## The electron affinity of films that contain gallium: a screening

Among 12 films that contain gallium, we look for one that reaches an electron affinity of 3.29 eV, within 0.06 eV, calculating each candidate with r2SCAN in VASP 6.6.1.

The table below lists the band gap of every candidate, taken from earlier calculations.

```
candidate          crystal structure    film  band gap (eV)
Al3Ga2Sb5(100)                  Imm2   4.4 Å            1.5
GaInP2(11-20)                    R3m  10.0 Å            1.3
GaBP2(11-20)                     R3m   7.1 Å            1.0
ScGaN2(10-10)                   R-3m   3.6 Å            1.1
Ga3In2Sb5(100)                  Imm2   8.9 Å            0.9
Al5GaN6(10-10)                  P31m   4.7 Å            2.4
Al2GaInSb2P2(010)                 Cm   4.1 Å            1.9
GaAlN2(100)                    P-4m2  14.1 Å            2.5
Ga2In2AsN3(11-20)                R3m   3.5 Å            2.0
AlGa2In2P5(11-20)                R3m   6.0 Å            0.9
AlGaIn4As6(010)                   Cm   6.3 Å            0.8
Li3Al2GaO6(010)                 C2/m  12.8 Å            4.2
```

To choose among the candidates, the search uses what earlier results show for films that contain gallium, namely that a larger band gap mostly comes with a smaller electron affinity.

Starting with AlGaIn4As6(010), we find an electron affinity of 4.32 eV. Since the value is too high, we choose Ga2In2AsN3(11-20), with a larger band gap of 2.0 eV. The calculation gives 3.69 eV. Joining the last two results by a straight line, we expect the target at a band gap of about 2.8 eV. GaAlN2(100), at 2.5 eV, lies nearest and gives 3.29 eV. So the search ends here, with the crystal it looks for.